Which of 12 crystals that contain tellurium has a bulk modulus of 76 GPa, within 2 GPa? Candidates were calculated one after another with PBEsol in SIESTA 5.4.2. The formation energy of each candidate, known from earlier calculations, is listed in the following table.

| candidate | structure | formation energy (eV/atom) |
|---|---|---|
| ZnTe | rock salt | -0.12 |
| Cd2TeS | I-42d | -0.47 |
| Al3CuAs2Te2 | P-4m2 | -0.32 |
| Mg2TeSe | R-3m | -1.06 |
| AgInTe2 | R-3m | -0.14 |
| Li3TlTe3 | Pm-3m | -0.50 |
| Zn4TeSe3 | Pm-3m | -0.30 |
| Cu3SbTe4 | Pm-3m | 0.35 |
| LiSbTe2 | R-3m | -0.46 |
| PdTe | NiAs type | -0.35 |
| MgCdTe2 | I-42d | -0.53 |
| NbCu3Te3Se | R3m | -0.19 |

Earlier results for crystals that contain tellurium show that those with a higher formation energy mostly have a higher bulk modulus, and this trend guided the choice of candidates.

Starting with AgInTe2, we obtain a bulk modulus of 63 GPa. Next, ZnTe was chosen for its higher formation energy of -0.12 eV/atom, since the previous value was too low. It yields 65 GPa. With the value below the target, we turned to Cu3SbTe4, whose formation energy is higher at 0.35 eV/atom, giving 77 GPa. With this result within the tolerance, the crystal meets the target of 76 GPa, and no further candidates were examined.